### Tuning the in-plane stress of AlIn2Sb2As (P3m1) by biaxial strain in the (0001) plane

For AlIn2Sb2As (P3m1), the in-plane stress should reach 0.685 GPa, give or take 0.100 GPa. The setting varied is the biaxial strain in the (0001) plane, and each run uses PBE in the unnamed plane-wave code. Runs are available only at the following settings: -1.6, -0.8, +0.8 and +1.6 %.

A first run at -0.8 % yields -0.724 GPa. At this point the value is too low. We know that more stretching needs more tensile stress. Following that, the next choice is +1.6 %, and the result is 1.345 GPa.

A linear estimate from the last two runs points to about +0.83 %. The run is made at +0.8 %, the nearest available setting, and yields 0.695 GPa. That is within the tolerance, so the search ends here.